This search looks for a crystal with a minimum optical phonon frequency of 115.83 cm⁻¹, within 2.00 cm⁻¹, among 13 crystals of space group R3m. The minimum optical phonon frequency is calculated with SevenNet-l3i5+D3(BJ) in SevenNet, one candidate at a time.

Earlier calculations give the bulk modulus for every candidate. They are listed below.

| candidate | bulk modulus (GPa) |
|---|---|
| GaInS2 | 30.40 |
| KYI2F2 | 30.08 |
| BiSbTeSe2 | 33.36 |
| YSc5In2N8 | 191.87 |
| BiSbSe3 | 38.70 |
| Ti2Si3C5 | 163.37 |
| ZrSi4C5 | 187.19 |
| Ga3In2N5 | 153.54 |
| BaMgTeSe | 44.25 |
| Cs2HfI3Cl3 | 11.45 |
| Cd3Hg4Se3S4 | 53.08 |
| Si4GeC5 | 215.09 |
| HfSiC2 | 162.80 |

Among crystals of space group R3m, a higher bulk modulus mostly goes with a higher minimum optical phonon frequency. The search uses this to choose the next candidate. The search starts with BiSbTeSe2. The result is 44.18 cm⁻¹. The target is higher than this result. The next choice is Si4GeC5, whose bulk modulus is higher, at 215.09 GPa. It gives 117.11 cm⁻¹. Its result matches the target of 115.83 cm⁻¹ within the tolerance. This crystal is the one sought.